### Effective hole mass of crystals that contain gallium: search for a target value

Among 13 crystals that contain gallium, one with an effective hole mass of 0.79 mₑ (tolerance 0.03 mₑ) is sought. Each candidate is calculated in turn at the WC level in GPAW.

Values of band gap for each candidate, from earlier calculations, are listed below.

```
candidate,structure,band gap (eV)
Li2Ga2SeS3,C2,2.640
GaAlAs2,R3m,0.781
Li2Ga2Se3S,C2,2.224
ScGaO3,P6_3/mmc,2.623
LuGaO3,cubic perovskite,2.979
YGaO3,cubic perovskite,2.709
AlGa3AsP3,Cm,1.358
Ga3As2P,P3m1,0.661
Al2Ga2SbAs2P,Aem2,0.638
Al3GaAs3P,Cm,1.312
Ga2TeSeS,Cc,1.681
NaGa2TlTe4,I422,0.770
LuGaO3,R-3c,3.474
```

For crystals that contain gallium, earlier results indicate that a larger band gap mostly goes with a larger effective hole mass. The next candidate is chosen on this basis.

1. Starting with Al3GaAs3P, the result is 0.22 mₑ.
2. Too low. Moving to a larger band gap, the next run is LuGaO3 (cubic perovskite) (band gap 2.979 eV), with a result of 0.77 mₑ.

With this result the target of 0.79 mₑ is met. This is the crystal sought.